# Screening crystals of space group Amm2 for a chosen density

Goal: among 10 crystals of space group Amm2, find one whose density is 6.67 g/cm³ within 0.20 g/cm³. Calculations use rev-vdW-DF2 in Quantum ESPRESSO, one crystal at a time.

The mean atomic mass of each candidate is already known:

```
candidate,mean atomic mass (u)
SnPbTe2,145.28
Sn2TeSe,111.00
Ga2PN,46.11
B2PN,16.65
InAgBrCl,84.51
Al2PN,24.74
AlB5As6,44.21
Sn2SeS,87.11
GePbH8,28.79
Al3B3PN5,17.87
```

We use a trend from earlier results for crystals of space group Amm2: where the mean atomic mass is higher, the density is mostly higher. We start with InAgBrCl, which gives 4.99 g/cm³. Too low. Next is SnPbTe2, whose mean atomic mass is higher, at 145.28 u. The result is 7.33 g/cm³. This is too high, so we pick a crystal with a lower mean atomic mass: Sn2TeSe, at 111.00 u. It gives 6.25 g/cm³. Across three runs, the search did not reach its goal. The data and the guiding rule place the wanted mean atomic mass between 111.00 u and 145.28 u. There is no untried candidate in that interval. The nearest value was 6.25 g/cm³, for Sn2TeSe.